**Finding a crystal with a wanted ionisation energy among films that contain zinc**

In this example, the question is which of 9 films that contain zinc has an ionisation energy of 5.750 eV, within 0.050 eV. We calculate the ionisation energy for one candidate at a time, using WC in GPAW. Before these calculations, the crystal structures had been relaxed with r2SCAN. Since the band gap of each candidate was calculated earlier, we can list it right away:

```
candidate	crystal structure	film	band gap (eV)
MgZnSeS(11-20)	P3m1	10.0 Å	2.4
LuZnCuAs2(11-20)	P3m1	8.1 Å	0.5
ZnHgSeS(11-20)	P3m1	8.1 Å	1.4
ZnPbS2(11-20)	R3m	7.8 Å	1.7
MgZnO2(010)	Pmc2_1	16.8 Å	1.7
MgZn2Te3(100)	Imm2	10.9 Å	1.9
ZnCdSe2(11-20)	R3m	4.1 Å	2.3
Zn2BeSeS2(11-20)	P3m1	5.6 Å	2.4
Zn4TeSe2S(100)	I-42m	11.4 Å	0.7
```

Earlier results for films that contain zinc show that those with a larger band gap mostly have a higher ionisation energy. We can use this to guide the choice.

1. First on the list is Zn4TeSe2S(100), which gives an ionisation energy of 4.681 eV.
2. Because the result is too low, we choose MgZn2Te3(100), whose band gap of 1.9 eV is larger. Its result is 5.371 eV.
3. This is too low, so a crystal with a larger band gap is taken next: ZnCdSe2(11-20), with 2.3 eV. It gives 5.816 eV.

So far the search has not found a match. From the results and the rule that guided the search, the crystal we want should have a band gap between 1.9 eV and 2.3 eV, yet none of the remaining candidates falls in that range. The closest result came from ZnCdSe2(11-20), with 5.816 eV.